Among 12 films with (010) faces, we look for one with an ionisation energy of 5.12 eV within 0.10 eV, calculating candidates one at a time with LDA in VASP 6.6.1.

From earlier calculations, the candidates have the following mean nearest-neighbour distances.

| candidate | crystal structure | film | mean nearest-neighbour distance (Å) |
|---|---|---|---|
| Si2N2O(010) | Cmc2_1 | 11.0 Å | 1.6467 |
| SrLiSb(010) | Pnma | 4.7 Å | 2.8605 |
| LuScAlN3(010) | Imm2 | 4.5 Å | 2.0824 |
| Al2Ga2InAs5(010) | Imm2 | 6.1 Å | 2.4560 |
| LaYSc2O6(010) | Cm | 6.8 Å | 2.0324 |
| Li3Zn2SbO6(010) | C2/m | 4.5 Å | 1.9293 |
| GaB2AsN2(010) | Cm | 7.5 Å | 1.6679 |
| Nb2O5(010) | Pmmn | 19.3 Å | 1.8666 |
| BiSb3Te4S2(010) | Cm | 8.3 Å | 2.6670 |
| ZnCdHgS3(010) | Imm2 | 7.9 Å | 2.3638 |
| SiO2(010) | Cc | 12.8 Å | 1.5837 |
| ZrHfO4(010) | Pmmn | 5.3 Å | 2.0701 |

Among films with (010) faces, a larger mean nearest-neighbour distance has mostly gone with a lower ionisation energy in earlier results. The choice is guided by this.

1. The search begins with GaB2AsN2(010), with an ionisation energy of 5.33 eV.
2. A larger mean nearest-neighbour distance should lower the result, so Nb2O5(010) (1.8666 Å) is calculated next, giving 6.03 eV.
3. Contrary to the rule of thumb, the result moved away from the target with Nb2O5(010). Factors other than the mean nearest-neighbour distance play a role, and we go on. Since the result is too high, we turn to a larger mean nearest-neighbour distance and take ZnCdHgS3(010) (2.3638 Å). It gives 5.89 eV.
4. This is too high, so a crystal with a larger mean nearest-neighbour distance follows: BiSb3Te4S2(010) (2.6670 Å), which gives 5.12 eV.

This result is within tolerance of the target, so this is the crystal sought.